In this part I wanted to find out at which biaxial strain in the (001) plane the density of ScInN2 (C2/m) reaches 6.42 g/cm³, within 0.02 g/cm³. To answer this I ran calculations with PBEsol in VASP 6.6.1. I could only run the calculations at 0, +1.5, +3 and +4.5 %.

The first calculation was at 0 %, and the result was 6.54 g/cm³.

The value so far was too high. Since stretching a crystal usually lowers its density, I moved to +1.5 %, which gave 6.43 g/cm³.

Since this lies within the tolerance, I took it as the final result and stopped.